At which biaxial strain in the (0001) plane does the volume per atom of WN (wurtzite) come to 11.241 Å³, within 0.030 Å³? This was determined from SCAN calculations in VASP. Within this study, runs can be made at -3.6, -2.4, -1.2 and 0 % and at no other setting.

Starting from 0 %, we obtain 11.600 Å³.

At this stage the result was too high. It is known that stretching a crystal usually gives it more volume, so −1.2 % was chosen next, giving 11.418 Å³.

From a straight line through the two most recent points, the target lies at roughly −2.4 %. At −2.4 %, the closest setting available, we obtain 11.232 Å³.

The result agrees with the target of 11.241 Å³ within the tolerance, so the search stopped here.